Which share of Ti replaced by Ta gives TiSi2 (Fddd) a maximum zone-centre vibration frequency of 360 cm⁻¹, within 1 cm⁻¹? We answer this with MACE-MPA-0 calculations in MACE. We restrict the search to 0, 25, 50, 75 and 100 %, since these are the only settings at which a run is possible.

A first calculation at 0 % gives 375 cm⁻¹. Our first choice is the setting at one end of the range, and the result is too high. Only one side is left to search. We continue with 50 %, which gives 372 cm⁻¹. That brings us closer without reaching the target. We go further, to 75 %, which gives 371 cm⁻¹. The last step goes the right way but not far enough, so we move on to 100 %. It gives 360 cm⁻¹. This is within the tolerance, so the search stops here.